### Dependence of the maximum zone-centre phonon frequency without LO shift of InN (wurtzite) on biaxial strain in the (0001) plane

The question is at which biaxial strain in the (0001) plane the maximum zone-centre phonon frequency without LO shift of InN (wurtzite) reaches 532 cm⁻¹, within 1 cm⁻¹. Calculations with PBEsol in SIESTA answer it. Calculations are available only at -1.2, 0, +1.2 and +2.4 %, so the answer must be chosen from these settings.

In the first run, at 0 %, the value obtained is 549 cm⁻¹. With the value above the target and no slope available from one run, a second run is made at +2.4 %, giving 532 cm⁻¹. This meets the target of 532 cm⁻¹ within the tolerance, and no further runs are needed.